### Search over pressure for a target lattice parameter a of Si2GeSnO8 (Pm)

This search looked for the pressure that brought the lattice parameter a of Si2GeSnO8 (Pm) to 4.350 Å, within 0.002 Å, using rigid-ion Morse calculations in LAMMPS. The settings open to the runs were limited to 0, 2.5, 5 and 7.5 GPa.

The first run, at 0 GPa, gave 4.387 Å. At this point the result was too high. It is known that pressure usually shortens the lattice parameters, so the search moved to 2.5 GPa. This gave 4.374 Å. The straight line through the two latest points met the target at about 7.1 GPa. At 7.5 GPa, the nearest available setting, the result was 4.349 Å. That value was close enough to 4.350 Å, and the search stopped there, having taken three runs.